Ti2PtIrSi4 (Pm): strain normal to the plane controlled by biaxial strain in the (100) plane

Calculations with SCAN, carried out in VASP, are used to find the biaxial strain in the (100) plane that brings the strain normal to the plane of Ti2PtIrSi4 (Pm) to −2.6 %, within 0.3 %. Runs exist for -3, -1.5, +1.5 and +3 % only.

A first calculation at −3 % returns 3.1 %. So far the result is too high, and a crystal that is stretched in a plane usually gets thinner across it. The search therefore moves to +1.5 %, which gives −1.3 %. Drawing a straight line through the two latest results puts the target near +2.8 %. At +3 %, the nearest setting, the result is −2.5 %. With that, the result lies within the tolerance, and the search stops after three runs.